Adjusting the biaxial strain in the (0001) plane to set the elastic constant C12 of ScGaN2 (P3m1)

To determine at which biaxial strain in the (0001) plane the elastic constant C12 of ScGaN2 (P3m1) comes to 129 GPa (within 1 GPa), we performed a series of PBEsol calculations with Quantum ESPRESSO 7.5. Runs can be carried out only at -3, -1.5, 0, +1.5 and +3 %, with no intermediate settings.

Starting at 0 %, we obtain 121 GPa. Being too low, this value called for a second run to establish the direction, and at +1.5 % we find 116 GPa. According to a linear estimate from the last two runs, the target is reached at about −2.4 %. At −3 %, the closest available setting, we find 139 GPa. A straight line through the last two runs reaches the target at about −1.0 %. The nearest available setting is −1.5 %, which gives 129 GPa. This agrees with the target of 129 GPa within the tolerance, and the search therefore ends here.